We ask at which biaxial strain in the (100) plane the mean nearest-neighbour distance of Zr2TiPb3O9 (Amm2) reaches 2.0524 Å, within 0.0005 Å, and answer this with r2SCAN+rVV10 calculations in the unnamed code. It should be kept in mind that the calculations were restricted to -4.5, -3, -1.5 and 0 %.

At 0 %, the initial run returns 2.0620 Å.

The current value is too high, and the physics offers a clear guide here: stretching a crystal usually moves its atoms apart. Following this, the search turns to -1.5 %, where the value is 2.0616 Å.

The direction was correct, though the step was not large enough. At -3 %, further on, the value is 2.0559 Å.

Fitting a straight line to the last two results gives an estimate of about -3.9 %. The nearest available choice is -4.5 %, where the calculation returns 2.0522 Å.

With the result now inside the tolerance, the search ends. It required four runs in all.